The question is at which biaxial strain in the (001) plane the strain normal to the plane of Ga3AlAs4 (Pm) reaches 0.5 %, within 0.1 %. Calculations with GFN1-xTB in tblite answer it. Runs are available only at -2, -1, +1 and +2 %.

The first setting is -2 %. It gives 1.0 %. So far the result is too high. Because a crystal that is stretched in a plane usually gets thinner across it, the search moved to +1 %. That run gave -0.4 %.

From a straight line through the last two runs, the target lies at about -0.9 %. At -1 %, the nearest setting, the result is 0.5 %. No further runs are needed. The tolerance is met.